The task in this exercise is to find the strain along [001] under uniaxial stress that brings the Fermi velocity of CoSi2 (fluorite) to 7.24 ×10⁵ m/s, to within 0.01 ×10⁵ m/s, using RPBE as implemented in VASP. Calculations are available only at the following settings: -3, -2, -1 and 0 %.

At 0 %, the first result is 7.29 ×10⁵ m/s. Our first choice was an extreme setting, and it produced a value that is too high. Only one side of the range is left to search. Running -2 % gives 7.23 ×10⁵ m/s. That value lies close enough to the target of 7.24 ×10⁵ m/s, and the search stops after two runs. An interpolated estimate for exactly 7.24 ×10⁵ m/s is about -1.67 %.